We search 10 crystals that contain gold for a volume per atom of 27.97 Å³, within 0.70 Å³, running rev-vdW-DF2 in VASP 6.6.1 on a single candidate at each step.

We already know the mean atomic mass of each candidate. The values follow.

```json
[
  {"candidate": "CoAuAs4", "structure": "C2/m", "mean atomic mass (u)": 93},
  {"candidate": "AuN2", "structure": "Fmmm", "mean atomic mass (u)": 75},
  {"candidate": "AuBr", "structure": "P4_2/ncm", "mean atomic mass (u)": 138},
  {"candidate": "AuPb2SbTe5", "structure": "P3m1", "mean atomic mass (u)": 152},
  {"candidate": "ZnAu", "structure": "CsCl type", "mean atomic mass (u)": 131},
  {"candidate": "AuBBrN", "structure": "P3m1", "mean atomic mass (u)": 75},
  {"candidate": "Lu2Au2GeSn", "structure": "P3m1", "mean atomic mass (u)": 156},
  {"candidate": "BaInAuAs2", "structure": "P3m1", "mean atomic mass (u)": 120},
  {"candidate": "YAuH4", "structure": "Cmmm", "mean atomic mass (u)": 48},
  {"candidate": "GaAuH4", "structure": "Cmmm", "mean atomic mass (u)": 45}
]
```

Earlier results for crystals that contain gold show that those with a higher mean atomic mass mostly have a larger volume per atom. This guides the choice of the next candidate.

For the first candidate, YAuH4, the calculation yields a volume per atom of 10.85 Å³.

Too low, so we turn to AuPb2SbTe5, whose mean atomic mass of 152 u is higher. It gives 31.01 Å³.

We next calculate AuBr, whose mean atomic mass of 138 u lies nearest to the estimate of about 136 u from a straight line through the last two results. It gives 27.53 Å³.

AuBr meets the target with 27.53 Å³, after three runs.